At which biaxial strain in the (0001) plane does the volume per atom of Al2O3 (R-3c) reach 8.643 Å³, within 0.040 Å³? Calculations with PBE in VASP 6.6.1 answer this. Calculations can be run at -3, -1.5, 0, +1.5 and +3 % only.

Starting at +3 % gives 9.161 Å³. The value so far is too high. Since stretching a crystal usually gives it more volume, the next run uses 0 %, which gives 8.755 Å³. A linear estimate through the last two results gives about -0.8 %. Nearest available is -1.5 %: 8.556 Å³. No setting meets the tolerance. The target of 8.643 Å³ lies between the results for the neighbouring settings -1.5 % and 0 %, but neither is close enough. The closer is -1.5 %, with 8.556 Å³. A straight line between the two reaches the target at about -0.8 %.